Which of 10 crystals that contain zinc has a minimum optical phonon frequency of 95.50 cm⁻¹, within 2.00 cm⁻¹? To find out, I calculated the minimum optical phonon frequency for one candidate at a time. I used PBE in the unnamed code. For each candidate, the bulk modulus is already known from earlier work. The table shows these values.

```
candidate,bulk modulus (GPa)
ZnCdGeO4 (Pmma),141
ZnNiSe2 (R-3m),83
ZnHgSiTe4 (I-4),25
ZrZn2 (cubic Laves),105
ZnCd4Se5 (Imm2),47
MgZnSe2 (R3m),50
ZnAgPt2 (P4/mmm),163
ZnAl6SiN8 (Pm),192
Mg2ZnAg (Heusler),57
MgZn2HgTe4 (P-4m2),38
```

Among crystals that contain zinc, a higher bulk modulus mostly goes with a higher minimum optical phonon frequency. This is known from earlier results. It helps us choose the next candidate.

First, ZnHgSiTe4 is calculated. The result is 38.53 cm⁻¹. This result is too low. So the next candidate should have a higher bulk modulus. I chose ZrZn2, with a bulk modulus of 105 GPa. It gives 95.72 cm⁻¹. The target of 95.50 cm⁻¹ is met within the tolerance. The search over crystals took two runs.